Picking a crystal with a set substitution energy from titanium-doped crystals

The question is which of 11 titanium-doped crystals has a substitution energy of -1.12 eV, within 0.07 eV. The substitution energy is calculated with r2SCAN+SOC in the unnamed plane-wave code, one candidate at a time. Here is the change in volume per atom for each candidate, taken from earlier calculations:

| candidate | crystal structure | defect | change in volume (%) |
|---|---|---|---|
| Nb3In | Pm-3n | Ti-doped, cell of 32 atoms | -0.06 |
| VIr3 | Cu3Au type | Ti-doped, cell of 32 atoms | 0.41 |
| Pd | fcc | Ti-doped, cell of 27 atoms | -0.16 |
| LuH2 | fluorite | Ti-doped, cell of 24 atoms | -4.19 |
| Hf4Co7Ge6 | Im-3m | Ti-doped, cell of 34 atoms | -0.85 |
| HfB2 | P6/mmm | Ti-doped, cell of 24 atoms | -1.52 |
| TaC | rock salt | Ti-doped, cell of 54 atoms | -0.23 |
| NbCu3S4 | P-43m | Ti-doped, cell of 32 atoms | -0.22 |
| VMoB4 | Pmmm | Ti-doped, cell of 24 atoms | 0.91 |
| NbIr | P4/mmm | Ti-doped, cell of 32 atoms | -0.31 |
| Sc4C3 | I-43d | Ti-doped, cell of 56 atoms | -0.63 |

The choice is guided by a trend seen in earlier results for titanium-doped crystals: a larger change in volume per atom mostly goes with a lower substitution energy.

First up is Ti-doped NbCu3S4, which gives -0.22 eV. Since the result is above the target, I picked Ti-doped VMoB4, with a larger change in volume per atom of 0.91 %, and got -1.25 eV. Based on a straight line through the previous two results, a change in volume per atom of about 0.77 % should do it. That makes Ti-doped VIr3 (0.41 %) the best choice left, and it gives -1.16 eV. This crystal matches -1.12 eV within tolerance, which ends the search.